Tuning the volume per atom of BaBiBrO2 (I4mm) by strain along [110] under uniaxial stress

At which strain along [110] under uniaxial stress does the volume per atom of BaBiBrO2 (I4mm) reach 21.39 Å³, within 0.02 Å³? We answer this with calculations using PBEsol+D3(BJ) in SIESTA 5.4.2. The available settings are -2, -1, 0, +1 and +2 %. Values between them cannot be run.

Starting at 0 %, the calculation gives 21.27 Å³. The next run uses +1 % and gives 21.38 Å³. This choice follows from two facts: the value so far is too low, and stretching a crystal usually gives it more volume. The value is close enough to the target of 21.39 Å³, so no further run is needed.